Selection from crystals of space group R3 by refractive index

Calculations with PBE+D3(BJ) in VASP 6.6.1 are made one candidate at a time to find which of 10 crystals of space group R3 has a refractive index of 2.022, within 0.030.

For each candidate, the minimum direct gap from previous calculations is given in the table below.

```
candidate  minimum direct gap (eV)
HfCdBr6                       2.87
TiPbCl6                       2.02
ZnGeBr6                       1.45
CdGeCl6                       2.56
BiSbI6                        2.14
CdGeBr6                       1.42
TiPbBr6                       1.43
SbAsI6                        1.89
ZnSnBr6                       1.96
CdSnBr6                       1.92
```

In earlier results for crystals of space group R3, the refractive index is mostly lower when the minimum direct gap is larger. This relation is used to select the next candidate.

1. The first candidate is SbAsI6, with a calculated refractive index of 2.854.
2. The value lies above the target, so HfCdBr6, whose minimum direct gap is larger at 2.87 eV, is calculated next. It gives 2.042.

This matches the target within the tolerance, so this crystal is the one sought.